This section identifies which of 13 crystals that contain aluminium reaches an effective electron mass of 0.24 mₑ to within 0.01 mₑ. Each candidate is calculated in turn with r2SCAN in VASP. Structural relaxation had been carried out with PBEsol before the present calculations. Values of minimum direct gap for all candidates, known from earlier calculations, are collected in the table below.

```
candidate             minimum direct gap (eV)
AlGaIn3N5 (Cm)                          1.182
AlInO3 (R3c)                            3.100
AlInP2 (R3m)                            2.159
ScAlO3 (P3m1)                           4.332
Al2SiGeO7 (Cm)                          4.408
Al5GaN6 (P3m1)                          4.000
Al5AsP4 (R3m)                           2.680
AlGaAg2O4 (Pc)                          1.103
AlAuTeS (I2_12_12_1)                    0.699
AlInO3 (Cm)                             2.815
ScAl2In2N5 (R3m)                        1.586
Al4AsP3 (R3m)                           2.604
ScAlBi2O6 (R3)                          3.431
```

The choice of candidates follows a trend from earlier results for crystals that contain aluminium: a larger minimum direct gap mostly comes with a larger effective electron mass.

Al4AsP3 is calculated first and gives an effective electron mass of 0.33 mₑ. Since the result exceeds the target, the next candidate has a smaller minimum direct gap. This is ScAl2In2N5 (1.586 eV), which gives 0.24 mₑ. This crystal meets the target, and no further candidates are examined.